The task is to find, among 12 crystals that contain nickel, one with a shear modulus of 75.35 GPa within 3.00 GPa. Candidates are calculated one after another using PET-OMat-S in UPET.

Earlier calculations have already provided the volume per atom for all the candidates, which are listed here.

```
candidate            volume per atom (Å³)
MnNi6Pt (Fm-3m)                      11.7
SrNi5 (P6/mmm)                       14.4
MgNi2AgGe2 (Pmn2_1)                  15.3
Hf2CoNiPt2Si4 (Cm)                   14.7
Ni2Pd (P-3m1)                        12.5
TaCoNiRu (Pmmm)                      13.1
NiRuSi4 (P4/nmm)                     14.3
Hf2NiPtSi4 (Pm)                      15.0
Ga2NiSe4 (I-42m)                     24.2
Al2NiRh (Heusler)                    12.9
CoNi2Cu2 (R-3m)                      11.2
Ni3Pd2 (C2/m)                        12.7
```

To guide the choice, we rely on earlier results for crystals that contain nickel: where the volume per atom is larger, the shear modulus is mostly lower.

For SrNi5, the first candidate, the calculated shear modulus is 55.41 GPa. Since the value is too low, we try MnNi6Pt, whose volume per atom is smaller at 11.7 Å³. The result is 90.80 GPa. A linear estimate from the last two results suggests a volume per atom of about 12.9 Å³. Among those left, Al2NiRh is nearest, with 12.9 Å³. Its result is 38.49 GPa. From a straight line through the two most recent results, we need a volume per atom of about 12.1 Å³. Ni2Pd, with 12.5 Å³, is the closest of the remaining candidates and gives 76.79 GPa. Ni2Pd gives 76.79 GPa, which meets the target of 75.35 GPa. That completes the search after four runs.